Using PET-OMat-S in UPET, I looked for the biaxial strain in the (001) plane at which the strain normal to the plane of AgMo (Cmmm) equals -0.728 % to within 0.200 %. The settings available to me were limited to -1.6, -0.8, +0.8 and +1.6 %.

The first calculation, at -0.8 %, comes out at 0.777 %. So far the value was too high. It is well established that a crystal that is stretched in a plane usually gets thinner across it, so the next setting to try was +0.8 %, and it gave -0.804 %. That is close enough to the target of -0.728 %, so the search ends after two runs. An interpolation between the runs suggests that exactly -0.728 % is reached near +0.723 %.